The question for Ti2O (CdI2 type) is at which pressure its density reaches 5.119 g/cm³, within 0.008 g/cm³. I am answering it with PBE calculations in GPAW 26.7.0. For this question I am limited to the settings 0, 2, 4 and 6 GPa, and I cannot place runs between them.

I started at 6 GPa, which gives 5.168 g/cm³. The value so far was too high. Since pressure raises the density, I moved to 2 GPa, on the side this points to, and obtained 5.066 g/cm³. From a straight line through the two most recent points, the target should be near 4.1 GPa. Running at 4 GPa, the closest available setting, gives 5.118 g/cm³. This meets the target within the tolerance, so I concluded the search after three runs.